## Finding the strain along [110] under uniaxial stress that gives Rh (fcc) a target Fermi velocity

The Fermi velocity of Rh (fcc) depends on the strain along [110] under uniaxial stress, and LDA (VWN) runs in FLEUR are used to find where it reaches 6.02 ×10⁵ m/s, within 0.01 ×10⁵ m/s. These calculations start from structures relaxed with another method, r2SCAN. Calculations can be performed at -1, 0, +1 and +2 % only.

The initial run is made at 0 % and gives 6.08 ×10⁵ m/s. With one result too high and no direction known, the next run goes to -1 %. It gives 6.10 ×10⁵ m/s. The direction was wrong. A run at +2 %, on the opposite side, gives 5.93 ×10⁵ m/s. The target lies between the results at 0 % and +2 %, so the next run is at +1 %, between them. It gives 6.02 ×10⁵ m/s. The search ends at +1 %, where the result of 6.02 ×10⁵ m/s is within the tolerance.